Target: a density of 3.892 g/cm³ for TiO2 (Pnma), to within 0.005 g/cm³. Variable: strain along [010] under uniaxial stress. Calculations: HSE06, the unnamed code. Calculations are available only at -1.5, 0, +1.5 and +3 %.

At −1.5 %, the calculation yields 3.925 g/cm³.

It is known that stretching a crystal usually lowers its density. As the value so far is too high, the search continued with +1.5 %. The result was 3.860 g/cm³.

A straight line through the last two runs reaches the target at about 0.0 %. The nearest available setting is 0 %, which gives 3.893 g/cm³.

The value of 3.893 g/cm³ at 0 % lies within the tolerance, and the search ends after three runs.